Searching crystals that contain indium for a target band gap

We want a crystal among 10 crystals that contain indium whose band gap is 0.785 eV to within 0.070 eV. Each candidate is calculated separately with WC in SIESTA 5.4.2. The calculations start from structures that had already been relaxed with PBEsol.

The mean atomic mass of each candidate is already known:

| candidate | mean atomic mass (u) |
|---|---|
| AlIn5Sb6 (P-4m2) | 110.97 |
| AlIn3N4 (P3m1) | 53.43 |
| In7As2P5 (R3m) | 79.18 |
| MnInGe (P4/nmm) | 80.80 |
| ZrIn3CN3 (Pm-3m) | 61.21 |
| Sc2InN3 (P3m1) | 41.13 |
| Ga2InN3 (P3m1) | 49.38 |
| YInB2N4 (P2/m) | 35.17 |
| YSc2InN4 (R-3m) | 43.71 |
| MgNb6In (P-4m2) | 87.07 |

In earlier results on crystals that contain indium, the band gap was mostly smaller for those with a higher mean atomic mass. This trend guides the choice.

We begin with ZrIn3CN3. Its band gap comes out as 0.000 eV. The value is too low. Moving to a lower mean atomic mass, we take YInB2N4, whose mean atomic mass is 35.17 u, and obtain 2.019 eV. A straight line through the two latest results reaches the target at a mean atomic mass near 51.09 u. Ga2InN3 has the closest mean atomic mass of the remaining crystals, 49.38 u, and yields 0.513 eV. The last two results, joined by a straight line, point to a mean atomic mass of roughly 46.81 u. Among those left, YSc2InN4 is closest at 43.71 u, and its result is 0.638 eV. By a linear estimate, the target corresponds to a mean atomic mass of about 37.04 u. The next candidate is Sc2InN3, nearest at 41.13 u, which gives 1.773 eV. No untried candidate has a mean atomic mass between 41.13 u and 43.71 u, which is where the results and the search rule place the wanted crystal. The search therefore stops here. Of all results, the one for YSc2InN4 came closest, with 0.638 eV.